At which strain along [001] under uniaxial stress does Cs2MgH2F2 (I4/mmm) have a volume per atom of 18.522 Å³? We accept a deviation of 0.040 Å³. The calculations use PET-MAD-S 1.6 in UPET. Pick the setting from this list: -3, -1.5, 0, +1.5 and +3 %. Other values cannot be run.

First we calculate at -1.5 %. This gives 18.592 Å³.

The current value is too high. Because stretching a crystal usually gives it more volume, the next setting is -3 %. This run gives 18.405 Å³. The target 18.522 Å³ lies between the results for -3 % and -1.5 %. These two settings are neighbours. Neither result is within the tolerance. The closest is -1.5 %, with 18.592 Å³. A straight line between the two results reaches the target at about -2.1 %.